### Finding the biaxial strain in the (001) plane that gives CrFeB8 (P2/m) a prescribed strain normal to the plane

For CrFeB8 (P2/m), the strain normal to the plane depends on the biaxial strain in the (001) plane. The aim is to find the setting that gives -0.534 % within a tolerance of 0.100 %, and MACE-MPA-0 calculations in MACE 0.3.16 are used for this. Calculations can be carried out at the following settings only: -2.4, -1.2, +1.2 and +2.4 %.

A first run is made at -1.2 %, and a value of 0.586 % is obtained. It is known that a crystal that is stretched in a plane usually gets thinner across it. With the current value too high, the setting is therefore moved to +2.4 %, and -1.087 % is obtained.

The linear estimate from the last two runs is about +1.2 %. Since +1.2 % is the nearest available setting, it is chosen, and it gives -0.550 %. Since this lies within the tolerance, no further run is needed.

The table below lists the runs described above, in the order in which they were performed.

| strain (%) | normal strain (%) |
|---|---|
| -1.2 | 0.586 |
| 2.4 | -1.087 |
| 1.2 | -0.550 |